Searching crystals that contain copper for a target minimum direct gap

The task is to find, among 14 crystals that contain copper, a crystal with a minimum direct gap of 0.78 eV, within 0.08 eV. Each candidate is calculated in turn with PBE+D3(BJ) in the unnamed code.

Earlier work has given us the mean nearest-neighbour distance for all candidates, shown in the following table.

\begin{tabular}{lrr}
\hline
candidate & structure & mean nearest-neighbour distance (Å) \\
\hline
AlCuSe2 & R-3m & 2.325 \\
CuAsBr4 & C2/m & 2.636 \\
CuSbCl4 & P2/m & 2.581 \\
Cu2WP2Cl2 & Fmm2 & 2.273 \\
InCuBr4 & P2/m & 2.670 \\
GaCuCl4 & P2/m & 2.396 \\
AlCuS2 & R-3m & 2.198 \\
KCuH2O2 & C2 & 1.399 \\
AlCuO2 & R-3m & 1.878 \\
LuCuCl2F2 & P4mm & 2.302 \\
InCuCl4 & P2/m & 2.529 \\
Cu2WS4 & P-42m & 2.261 \\
CuHClF & R3m & 1.550 \\
YCuCl4 & P2/m & 2.576 \\
\hline
\end{tabular}

In earlier results for crystals that contain copper, mean nearest-neighbour distance and minimum direct gap mostly move in opposite directions: a larger mean nearest-neighbour distance tends to mean a smaller minimum direct gap.

The first candidate is InCuBr4, with a minimum direct gap of 0.36 eV. With the result below the target, the next choice is GaCuCl4, which has a smaller mean nearest-neighbour distance of 2.396 Å. Its result is 0.73 eV. That matches the target of 0.78 eV, so this is the crystal we were looking for, found after two runs.